We determine, with LDA calculations in VASP 6.6.1, the shear strain between [110] and [001] that brings the mean nearest-neighbour distance of WSi2 (I4/mmm) to 2.569 Å within 0.002 Å. Calculations are available only at 0, +1.5, +3 and +4.5 %.

At +4.5 %, the first run yields 2.553 Å.
The value from the first run, at the end of the range, is too low. The search therefore continues on the one remaining side with +3 %, which yields 2.569 Å.
This meets the target of 2.569 Å within the tolerance, and no further runs are needed.